For TaPbSe2 (P-6m2), the shear strain between [0001] and [1-100] is sought at which the Fermi velocity comes to 5.006 ×10⁵ m/s, within 0.005 ×10⁵ m/s. Each run is a calculation with PBE in FLEUR MaX-R8.1. The set of settings at which calculations were possible is limited to 0, +2.25, +4.5 and +6.75 %.

At +2.25 %, the initial run yields 4.989 ×10⁵ m/s. This value is too low. Since a single run does not indicate in which direction to proceed, a second calculation is made at +6.75 %, which yields 4.899 ×10⁵ m/s. As the last step led away from the target, the next setting, 0 %, is chosen on the other side. It gives 5.006 ×10⁵ m/s. With this result inside the tolerance, the search is complete after three runs.

All of the calculations mentioned in the preceding paragraphs are summarised below in chronological order.

\begin{tabular}{lr}
\hline
strain (\%) & mean Fermi velocity (×10⁵ m/s) \\
\hline
2.25 & 4.989 \\
6.75 & 4.899 \\
0 & 5.006 \\
\hline
\end{tabular}